Finding a match for a specified effective hole mass among crystals of four elements

To find a crystal among 11 crystals of four elements whose effective hole mass equals 0.53 mₑ within 0.05 mₑ, we calculated the effective hole mass candidate by candidate using PBEsol in Quantum ESPRESSO 7.5. The crystal structures used in these calculations had been relaxed beforehand with PBE.

The table below lists the minimum direct gap of each candidate, as known from earlier calculations.

```json
[
  {"candidate": "BaCaTi2O6", "structure": "Amm2", "minimum direct gap (eV)": 2.567},
  {"candidate": "YScGaN3", "structure": "P3m1", "minimum direct gap (eV)": 1.773},
  {"candidate": "MgZn2SeS2", "structure": "P3m1", "minimum direct gap (eV)": 1.572},
  {"candidate": "Zn5PbSe3S3", "structure": "P3m1", "minimum direct gap (eV)": 1.188},
  {"candidate": "ZrPbSeO2", "structure": "P4/mmm", "minimum direct gap (eV)": 1.076},
  {"candidate": "BeCd2HgSe4", "structure": "Pm", "minimum direct gap (eV)": 0.337},
  {"candidate": "Zn2CdTeS2", "structure": "Imm2", "minimum direct gap (eV)": 0.486},
  {"candidate": "TaNbAl2O8", "structure": "Cm", "minimum direct gap (eV)": 3.896},
  {"candidate": "ScInPN", "structure": "P3m1", "minimum direct gap (eV)": 0.914},
  {"candidate": "Zn5CdSe3S3", "structure": "P3m1", "minimum direct gap (eV)": 1.007},
  {"candidate": "AlInCu2O4", "structure": "P2/m", "minimum direct gap (eV)": 0.979}
]
```

Since earlier results for crystals of four elements show that a larger effective hole mass is mostly found where the minimum direct gap is larger, the search was directed accordingly.

For the first candidate, BeCd2HgSe4, we obtain an effective hole mass of 0.12 mₑ.

This is below the target, so we turned to a crystal with a larger minimum direct gap, namely AlInCu2O4 (0.979 eV), which gives 1.17 mₑ.

Going by a linear estimate through the last two results, the target lies at a minimum direct gap near 0.588 eV. Among the remaining crystals, Zn2CdTeS2 is closest with 0.486 eV, and it gives 0.51 mₑ.

With agreement within the tolerance, this crystal is the one sought, found after three runs.